Here we search for the biaxial strain in the (001) plane that brings the in-plane stress of KMnF3 (cubic perovskite) to 2.34 GPa within 0.20 GPa, using PET-OMat-S in UPET. Only -2, -1, +1 and +2 % can be chosen as settings for a run.

Our first calculation is at −2 %. It gives −2.76 GPa. The value so far is too low. Since more stretching needs more tensile stress, the next run uses −1 %, which gives −1.31 GPa.

We moved in the right direction, just not far enough. The next run, at +1 %, gives 1.17 GPa. From the last two runs, a straight line suggests +1.9 %. We take the nearest available setting, +2 %, and obtain 2.21 GPa. This matches the target of 2.34 GPa within the tolerance, so the search stops after four runs.